**Searching crystals of space group I4/mmm for a chosen maximum zone-centre phonon frequency without LO shift**

We have 10 crystals of space group I4/mmm and want one with a maximum zone-centre phonon frequency without LO shift of 207.16 cm⁻¹, within 20.00 cm⁻¹. The maximum zone-centre phonon frequency without LO shift is calculated for one candidate at a time, with SevenNet-l3i5 using SevenNet 0.13.0.

The table below lists the volume per atom of each candidate, taken from earlier calculations.

\begin{tabular}{lr}
\hline
candidate & volume per atom (Å³) \\
\hline
Cs2RbCl3 & 42.51 \\
MnNi2 & 10.63 \\
TiTa2Cr2C5 & 10.15 \\
Cs2RbF3 & 27.21 \\
ZnGa2Ir2 & 16.46 \\
La4Pd3O10 & 13.97 \\
ThMn2Ge2 & 17.65 \\
Cs2RbI3 & 57.94 \\
Cs2RbBr3 & 48.46 \\
CaPd2As2 & 19.50 \\
\hline
\end{tabular}

The choice is guided by earlier results for crystals of space group I4/mmm. In these, a larger volume per atom mostly comes with a lower maximum zone-centre phonon frequency without LO shift.

First we calculate CaPd2As2 and obtain 237.80 cm⁻¹.

This is above the target. A larger volume per atom should help. Cs2RbF3 has a volume per atom of 27.21 Å³, and its result is 190.44 cm⁻¹.

Since the result lies within the tolerance of the target, this is the crystal we were searching for.